Using PBE as run in VASP 6.6.1, calculations are performed for BeS (zinc blende) at several values of the strain along [001] under uniaxial stress until its band gap lies within 0.020 eV of 2.799 eV. It should be kept in mind that the runs are restricted to the settings -3, -2, -1 and 0 %.

At -2 %, the first run gives a value of 2.912 eV. The result so far is too high, but with only one point the direction of change is not yet known. A second run at 0 % gives 3.147 eV. A linear estimate from the last two points puts the target at roughly -3.0 %. The next run is therefore made at -3 %, the nearest available setting, and gives 2.797 eV. The value now agrees with the target of 2.799 eV within the tolerance, and the search is complete after three runs.